Calculations with MACE-MPA-0+D3(BJ) in MACE are used to find the share of As replaced by P at which the density of GaAlAs2 (Pmn2_1) equals 4.50 g/cm³ within 0.06 g/cm³. Runs are restricted to 0, 25, 50, 75 and 100 %, and the search is confined to these settings.

At 75 %, the first calculation gives 3.60 g/cm³. Too low, but the direction is not yet clear from a single run. A second run at 25 % gives 4.22 g/cm³.

By a straight line through the last two runs, the target lies at about 2 %. Taking the nearest setting, 0 %, the result is 4.49 g/cm³. That result is within the tolerance, and the search stops after three runs.